**Finding the share of In replaced by Al that gives GaInP2 (Cm) a target lattice parameter c**

Here I determine, with PET-MAD-S 1.6 calculations in UPET 0.3.1, the share of In replaced by Al at which GaInP2 (Cm) has a lattice parameter c of 11.234 Å within 0.020 Å. I could only run the calculations at 0, 33.3, 66.7 and 100 %.

I start at 100 %, which gives 10.933 Å. The first run uses the setting at one end of the range and gives a value that is too low. Only settings on one side remain, so 66.7 % comes next. It gives 11.095 Å.

A linear estimate gives about 38 %. The nearest setting to that is 33.3 %, where the result is 11.246 Å. With this, the search is done. The result is within the tolerance, and it took three runs.